The effective electron mass of crystals of space group P-4m2 that contain oxygen: selecting a candidate with a desired value

Which of 12 crystals of space group P-4m2 that contain oxygen has an effective electron mass of 0.518 mₑ, to within 0.020 mₑ? To answer this, the effective electron mass is calculated with r2SCAN in the unnamed code for one candidate at a time. The band gap of each candidate is known from earlier calculations and is listed below.

| candidate | band gap (eV) |
|---|---|
| Si3GeO8 | 5.6 |
| HfGeO4 | 1.8 |
| Zn2SeO | 0.9 |
| HfSi3O8 | 5.3 |
| LaTaO4 | 2.4 |
| ZrSi3O8 | 5.2 |
| Cd2SeO | 0.4 |
| Zn3CdO4 | 0.7 |
| Hf4SiGeSn2O16 | 3.9 |
| Si3SnO8 | 4.3 |
| CaZnO2 | 1.7 |
| ZrGeO4 | 1.7 |

Earlier results for crystals of space group P-4m2 that contain oxygen show that those with a larger band gap mostly have a larger effective electron mass, and this guides the choice of candidates.

1. The first candidate is Cd2SeO, for which the effective electron mass comes out as 0.071 mₑ.
2. Since the value falls short of the target, the next candidate should have a larger band gap. The choice falls on Hf4SiGeSn2O16 (3.9 eV), which gives 0.507 mₑ.

This crystal is therefore the one sought, and the search ends.